### A worked example: screening films with (11-20) faces that contain nitrogen by band gap

The task is to pick, from 10 films with (11-20) faces that contain nitrogen, a crystal whose band gap is 4.08 eV, give or take 0.10 eV. Each candidate is calculated in turn with PBE, using GPAW.

The following table gives one value per candidate: its mean nearest-neighbour distance, as found in earlier calculations.

| candidate | crystal structure | film | mean nearest-neighbour distance (Å) |
|---|---|---|---|
| VN(11-20) | WC type | 6.9 Å | 1.992 |
| Ta2W3N5(11-20) | – | 7 Å, Ta at the surface | 2.142 |
| MgGeN2(11-20) | P3m1 | 9.7 Å | 1.878 |
| NaGeN(11-20) | P6_3mc | 6.2 Å | 2.038 |
| AlN(11-20) | wurtzite | 9.4 Å | 1.857 |
| NbN(11-20) | WC type | 10.4 Å | 2.167 |
| BN(11-20) | wurtzite | 10.2 Å | 1.517 |
| YAlN2(11-20) | R3m | 5.1 Å | 1.958 |
| InAlN2(11-20) | P3m1 | 8.3 Å | 1.933 |
| W3Mo2N5(11-20) | – | 7 Å, Mo at the surface | 2.137 |

Among films with (11-20) faces that contain nitrogen, a larger mean nearest-neighbour distance mostly goes together with a smaller band gap, as earlier results show. This gives us a useful hint for choosing the next candidate.

We start with VN(11-20), whose band gap comes out as 0.00 eV.

Since the value is too low, a crystal with a smaller mean nearest-neighbour distance is chosen next. This is BN(11-20), with 1.517 Å, and it gives 4.03 eV.

This falls within the tolerance, so the search is complete after two runs, and this crystal is our answer.